Among 12 crystals that contain boron, the task is to find a crystal whose density is 3.3 g/cm³ to within 0.2 g/cm³. The density is calculated with PET-OMAD-S, in UPET, candidate by candidate.

Known values of mean atomic mass for all candidates are as follows.

```
candidate,structure,mean atomic mass (u)
BNO4,I-4,15
InBP2,R3m,47
TaNb2WB4,R3m,74
B2PN,R3m,17
TiB12C2,R-3m,13
GaBPN,P3m1,31
In4B2Sb3P3,P3m1,78
Sr2BBrN2,R-3m,49
ZrCo3B2,P6/mmm,48
B3PN2,Imm2,15
Al3Ga2BN6,P3m1,26
Zr4In2BO,P-3m1,78
```

For crystals that contain boron, earlier data link a higher mean atomic mass to a higher density in most cases, and this steers the selection.

First comes TaNb2WB4. Its density is 10.5 g/cm³.

Above target. Next is TiB12C2, whose mean atomic mass is lower, at 13 u. It returns 2.9 g/cm³.

The last result is too low, so a crystal with a higher mean atomic mass comes next: B2PN, at 17 u. It gives 3.2 g/cm³.

This crystal is the one sought, and the search ends.